## Picking a crystal by minimum direct gap from among crystals of three elements

Which of these 12 crystals of three elements has a minimum direct gap of 3.117 eV? We accept anything within 0.100 eV and check candidates one by one with r2SCANh calculations in VASP. These calculations use structures that were relaxed with a different method, PBE. The mean atomic mass is known for each crystal on the list:

```
candidate  structure  mean atomic mass (u)
CuScO2      P6_3/mmc                    35
Al3BiO6           R3                    39
Ga4SbAs3       P-43m                    78
Y4Sb2S3        P-43m                    77
HfTi3O8         C2/m                    38
Sr3CaSe4        Cmmm                    77
Y3GaN4         P-43m                    49
Ga2PN          P-4m2                    46
PbTiO3          P4mm                    61
HfSiO4          Cmmm                    45
GaCuO2      P6_3/mmc                    41
SiGeO4          Fmmm                    27
```

Among crystals of three elements, earlier results show that a higher mean atomic mass mostly comes with a smaller minimum direct gap. This guides which candidate we try next. Our first choice is PbTiO3, and we get 3.925 eV. The result exceeds the target. The next choice, Sr3CaSe4, has a higher mean atomic mass of 77 u and gives 3.215 eV. This is the one, so we stop the search here.